# Which biaxial strain in the (110) plane gives Li2O (antifluorite) the volume per atom we want?

For Li2O (antifluorite), which biaxial strain in the (110) plane gives a volume per atom of 8.222 Å³, within 0.020 Å³? I find out by running r2SCAN-L calculations in VASP 6.6.1. Runs are available at 0, +0.8, +1.6 and +2.4 % and at no other setting.

At 0 %, the first result is 7.899 Å³. With the value too low, I look at what we know: stretching a crystal usually gives it more volume. This points me to +0.8 %, and that run gives 8.001 Å³.

The linear estimate from the last two runs is about +2.53 %. I use +2.4 %, the nearest available setting, which gives 8.214 Å³. That is close enough to 8.222 Å³, and the search ends.